# Finding the biaxial strain in the (110) plane at which NiSi2 (fluorite) reaches a chosen mean nearest-neighbour distance

The question is at which biaxial strain in the (110) plane the mean nearest-neighbour distance of NiSi2 (fluorite) reaches 2.337 Å, to within 0.001 Å. We answer it by calculation with r2SCAN in VASP. We should keep in mind that runs can only be made at the following settings: 0, +0.75, +1.5 and +2.25 %.

The first calculation is done at 0 %. It gives 2.330 Å. The value so far is too low. Since stretching a crystal usually moves its atoms apart, the next setting should lie on the side this indicates, and so we take +0.75 %, which gives 2.332 Å. The straight line through the two most recent results crosses the target close to +2.63 %. So we run at +2.25 %, the nearest setting, and get 2.338 Å. With this the target of 2.337 Å is reached within the tolerance, and the search ends after three runs.